**Screening crystals of space group P6_3mc that contain selenium for a wanted minimum optical phonon frequency**

We are looking among 8 crystals of space group P6_3mc that contain selenium for one with a minimum optical phonon frequency of 26.6 cm⁻¹, to within 0.3 cm⁻¹. Each candidate is calculated separately with rev-vdW-DF2 in VASP 6.6.1. From earlier calculations we already know the mean nearest-neighbour distance of every candidate. Here they are:

| candidate | mean nearest-neighbour distance (Å) |
|---|---|
| SnSeS | 2.6568 |
| MoSeS | 2.4553 |
| MoTeSe | 2.6103 |
| WSeS | 2.4620 |
| In2TeSe | 2.7685 |
| Al2TeSe | 2.5656 |
| BiSeCl | 2.8848 |
| Ga2TeSe | 2.5227 |

A useful guide for crystals of space group P6_3mc that contain selenium: in earlier results, a larger mean nearest-neighbour distance mostly came with a lower minimum optical phonon frequency. We choose candidates with this in mind. We begin with BiSeCl and obtain 20.2 cm⁻¹. Below target, so we go to MoTeSe, whose mean nearest-neighbour distance is smaller at 2.6103 Å. Result: 26.6 cm⁻¹. That meets the target of 26.6 cm⁻¹ within the tolerance, and the search stops here.